To find a crystal with a mean nearest-neighbour distance of 3.176 Å, within 0.040 Å, among 14 crystals that contain zinc, we calculate the mean nearest-neighbour distance of the candidates one by one, with MACE-MPA-0 in MACE 0.3.16. The mean atomic mass is already known for each candidate, as listed below.

| candidate | structure | mean atomic mass (u) |
|---|---|---|
| Mn5ZnIr2 | Amm2 | 90.56 |
| Li6ZnCd | R-3m | 27.43 |
| MgZnAl2Ga2O8 | Imm2 | 29.36 |
| MgZn4GeO6 | P3m1 | 37.87 |
| ZnCu7 | P2/m | 63.78 |
| CaZnAsI | Pmm2 | 76.82 |
| ZnPb3Te4 | R-3m | 149.67 |
| YZn2 | cubic Laves | 73.22 |
| Mg6ZnS7 | I-4m2 | 31.12 |
| Zn3BeTe4 | Amm2 | 89.44 |
| ZnAl4CdO8 | C2/m | 29.55 |
| Zn4GeSn3O12 | Cm | 44.11 |
| LiZn4Bi2P | P4/mmm | 89.67 |
| ZnCd2Se3 | P3m1 | 87.85 |

For crystals that contain zinc, earlier results suggest that where the mean atomic mass is higher, the mean nearest-neighbour distance is mostly larger as well. That points us toward the next candidate.

Our first choice is Zn3BeTe4. The result is 2.578 Å.

That is too low, so we turn to a crystal with a higher mean atomic mass: ZnPb3Te4, whose mean atomic mass is 149.67 u. It gives 3.151 Å.

This crystal satisfies the requirement, and we can stop after two runs.